**The biaxial strain in the (001) plane that gives MgZnO2 (P-4m2) a chosen in-plane stress**

At which biaxial strain in the (001) plane does the in-plane stress of MgZnO2 (P-4m2) reach 1.4 GPa? A deviation of 0.2 GPa is allowed. The runs use PBE in VASP. The settings at which a calculation may be performed are restricted to -1.5, -0.75, +0.75 and +1.5 %.

The first result is 0.7 GPa. It comes from the run at +0.75 %. So far the result was too low. It is known that more stretching needs more tensile stress. That pointed to +1.5 % as the next setting. The run gave 1.4 GPa. This is within the tolerance. The search ends here.